We are given 9 crystals that contain chlorine and need one with a density of 4.4 g/cm³, to within 0.1 g/cm³. Candidates are calculated one by one using PBE in VASP.

For every candidate, the mean atomic mass is known in advance:

| candidate | structure | mean atomic mass (u) |
|---|---|---|
| Cs3Rb5Pb2Cl12 | R32 | 75.7 |
| CsLaCl4 | R-3m | 68.9 |
| Bi2Sb2PClO4 | Cm | 79.2 |
| TlCl | Cmcm | 119.9 |
| Sc2PBrCl2 | P4/mmm | 45.3 |
| Cd2AsCl | P3m1 | 83.8 |
| CsK3Ta2Cl12 | P-4m2 | 57.6 |
| Cs4VBiCl12 | R-3m | 67.6 |
| BiCl3 | ReO3 type | 78.8 |

Earlier results for crystals that contain chlorine show that those with a higher mean atomic mass mostly have a higher density. This guides the choice of the next candidate.

1. To start, we take BiCl3, which gives 3.3 g/cm³.
2. Too low, then. Next is Cd2AsCl, whose mean atomic mass of 83.8 u is higher, and it yields 4.4 g/cm³.

This is the crystal we were looking for, so the search ends.